**Looking among crystals that contain boron for one with a given elastic constant C33**

The search covers 15 crystals that contain boron, looking for an elastic constant C33 of 145.1 GPa within 20.0 GPa, and each candidate is calculated individually with PET-MAD-S 1.6 in UPET.

For each candidate, the formation energy is known from previous calculations and is shown below.

```
candidate	formation energy (eV/atom)
BP (wurtzite)	-0.48
Nb2BP (P6_3/mmc)	-0.97
AlBAsN (P3m1)	-0.40
AlGa4BN6 (P3m1)	-0.75
Na2InBC2 (P-6m2)	0.85
VB2 (P6/mmm)	-0.80
Ca2Si3B (R32)	-0.34
AlB5As2P4 (P3m1)	-0.17
AlGaBN3 (P3m1)	-0.90
SiPbB12 (P4/mmm)	0.30
WMoSiB (P3m1)	-0.14
Zr2RuB (P6_3/mmc)	-0.30
Al2InBSb4 (R3m)	0.06
Ga2BN3 (R3)	-0.62
InBSb2 (P3m1)	0.34
```

Since earlier results for crystals that contain boron show that a higher formation energy mostly comes with a lower elastic constant C33, that relation is used to decide which candidate to try.

Starting with SiPbB12, the calculation gives 366.0 GPa.

Being too high, this calls for a candidate with a formation energy that is higher. Na2InBC2, at 0.85 eV/atom, gives 89.9 GPa.

That is too low, so the next candidate should have a formation energy that is lower: InBSb2, with 0.34 eV/atom. It gives 140.9 GPa.

This crystal fits the requirement, so no further candidates need to be checked.